Na2O (antifluorite): the share of O replaced by Se that gives a chosen lattice parameter a

The lattice parameter a of Na2O (antifluorite) is to be brought to 5.4980 Å, within 0.0600 Å, by choosing the share of O replaced by Se. The calculations use VASP with PBEsol. Calculations can be done at 0, 25, 75 and 100 % and at no other setting.

At 75 %, the first run gives 6.4885 Å. The result exceeds the target, and a single run gives no direction. A second run at 25 % yields 5.8806 Å. Since the last step fell short, the next run goes further, to 0 %, and gives 5.5294 Å. This agrees with 5.4980 Å to within the tolerance, and the search is complete.